### Density of states near the Fermi level across films with (110) faces that contain cobalt: a search for a target value

The target is a density of states near the Fermi level of 0.740 states/eV per atom, with a tolerance of 0.010 states/eV per atom. We compute candidates from 10 films with (110) faces that contain cobalt one after the other, using PBE in CP2K 2026.2. Earlier calculations give the mean nearest-neighbour distance for every candidate, as the following table shows.

\begin{tabular}{lrrr}
\hline
candidate & crystal structure & film & mean nearest-neighbour distance (Å) \\
\hline
CoSi2(110) & fluorite & 11.4 Å & 2.31 \\
AlCo2Ge(110) & – & 8 Å, Ge at the surface & 2.45 \\
CoNi2RuSi4(110) & – & 8 Å, Co at the surface & 2.40 \\
AlCo(110) & – & 8 Å, Al at the surface & 2.42 \\
HfCo2Sn(110) & – & 9 Å, Sn at the surface & 2.61 \\
HfCo(110) & – & 9 Å, Hf at the surface & 2.60 \\
TiAlCo2(110) & – & 8 Å, Ti at the surface & 2.44 \\
CoNiSi2(110) & Pmc2\_1 & 8.2 Å & 2.25 \\
CoMo2S4(110) & C2/m & 9.2 Å & 2.30 \\
TiAlCoRh(110) & P4mm & 6.4 Å & 2.50 \\
\hline
\end{tabular}

Among films with (110) faces that contain cobalt, a larger mean nearest-neighbour distance mostly goes with a higher density of states near the Fermi level, according to earlier results. We use this to pick the next candidate.

We begin with CoNi2RuSi4(110) and find 0.508 states/eV per atom.

To raise the result, we pick HfCo(110), whose mean nearest-neighbour distance is larger at 2.60 Å. The calculation gives 0.733 states/eV per atom.

We accept HfCo(110), which gives 0.733 states/eV per atom and thus meets the target after two runs.